### Finding the biaxial strain in the (0001) plane that gave LiCl (wurtzite) a set minimum direct gap

Calculations with SCAN in GPAW were used to find the biaxial strain in the (0001) plane that brought the minimum direct gap of LiCl (wurtzite) to 6.721 eV, within 0.002 eV. Runs were possible only at -2.4, -1.6, -0.8 and 0 %.

Run 1 was made at 0 % and gave 6.607 eV. The result of the first run, made at an end of the range of settings, was too low. That left only the settings on one side. -1.6 % was tried next and gave 6.715 eV. Still short of the target after a step in the right direction, so the setting was moved on to -2.4 %. Result: 6.721 eV. The result lay within the tolerance, so the search stopped there.